At which biaxial strain in the (0001) plane does the density of LaGa2Pt3 (P6/mmm) come to 12.760 g/cm³, within 0.030 g/cm³? Calculations with MACE-MPA-0, carried out in MACE 0.3.16, are used to answer this. A run may be performed at each of the settings 0, +1, +2 and +3 %, but at no other setting.

At +2 %, the first calculation yields 12.537 g/cm³. It is known that stretching a crystal usually lowers its density. As the value so far is too low, the next setting lies on the side this indicates, and the run at 0 % gives 12.850 g/cm³. A straight line through the last two runs reaches the target at about +0.6 %. The nearest available setting is +1 %, which gives 12.690 g/cm³. No available setting meets the target of 12.760 g/cm³. The neighbouring settings 0 % and +1 % bracket it, yet both results fall outside the tolerance. The nearest is +1 %, at 12.690 g/cm³, and linear interpolation between the two places the target at about +0.6 %.